The task is to find the biaxial strain in the (0001) plane at which Hf5CN4 (R-3m) has a density of 13.60 g/cm³, to within 0.02 g/cm³. Each run uses PBE in VASP. Runs can only be done at -2.4, -1.6, -0.8 and 0 %. Nothing in between is available.

We start at 0 % and obtain 13.46 g/cm³. So far the result is too low. It is known that stretching a crystal usually lowers its density. This points to −1.6 % as the next setting, and it gives 13.73 g/cm³.

The linear estimate from the last two runs puts the target near −0.83 %. We run at −0.8 %, the closest setting, and obtain 13.60 g/cm³. That is close enough to the target of 13.60 g/cm³, so the search stops here after three runs.